Picking a crystal from crystals of four elements by its band gap

Using LDA in GPAW, we calculate the band gap of 13 crystals of four elements one by one until a value of 1.52 eV, within 0.06 eV, turns up. Before these calculations, the structures were relaxed with r2SCAN. Below, each candidate appears with its mean atomic mass, which is already known.

| candidate | structure | mean atomic mass (u) |
|---|---|---|
| MgZn2Se2S | Imm2 | 57.51 |
| AlTlCdTe4 | I-4 | 122.02 |
| Ba2AlOsSe6 | Fm-3m | 96.57 |
| TiTaSi2Ge2 | F222 | 71.71 |
| Sc2GaInS6 | R3 | 46.68 |
| AlIn2AsP2 | Cm | 65.58 |
| CuBiSeO | P4/nmm | 91.87 |
| Pd2Bi2TeSe | P2_1 | 139.56 |
| HfCo2SiGe | Cmcm | 79.41 |
| MgCd4HgSe6 | Cm | 95.70 |
| AlGaIn2P4 | Cm | 56.28 |
| Ca2TiSiO6 | Fm-3m | 25.21 |
| ZnPbSeS | P3m1 | 95.90 |

We choose candidates with one rule in mind: in earlier results for crystals of four elements, those with a higher mean atomic mass mostly had a smaller band gap. The calculation for ZnPbSeS, our first candidate, gives a band gap of 0.52 eV. Because the result is too low, MgZn2Se2S is calculated next. Its mean atomic mass of 57.51 u is lower, and it yields 1.55 eV. The result is close enough to 1.52 eV, so we have found the crystal we were after.